The task is to find, among 8 crystals of space group Pmm2 that contain carbon, a crystal whose formation energy is -0.22 eV/atom within 0.05 eV/atom. Calculations with PBEsol in Quantum ESPRESSO treat one candidate after another.

Previous calculations supply the following values of volume per atom:

```json
[
  {"candidate": "Sn5C3", "volume per atom (Å³)": 19.337},
  {"candidate": "Pb5C3", "volume per atom (Å³)": 22.516},
  {"candidate": "NbVCN", "volume per atom (Å³)": 11.348},
  {"candidate": "Na2Mg2TeC", "volume per atom (Å³)": 23.933},
  {"candidate": "TaNbC2", "volume per atom (Å³)": 11.323},
  {"candidate": "TaNb2SbC2S2", "volume per atom (Å³)": 14.825},
  {"candidate": "TiNbW2C4", "volume per atom (Å³)": 10.614},
  {"candidate": "Ge5C3", "volume per atom (Å³)": 14.065}
]
```

Previous work on crystals of space group Pmm2 that contain carbon shows that their volumes per atom and formation energies mostly increase together, which guides the selection. The calculation for Pb5C3, the first candidate, gives 1.30 eV/atom. To lower the result, we choose TaNbC2, whose volume per atom of 11.323 Å³ is smaller. The calculation gives -0.23 eV/atom. The search stops here, since this crystal meets the requirement. It took two runs.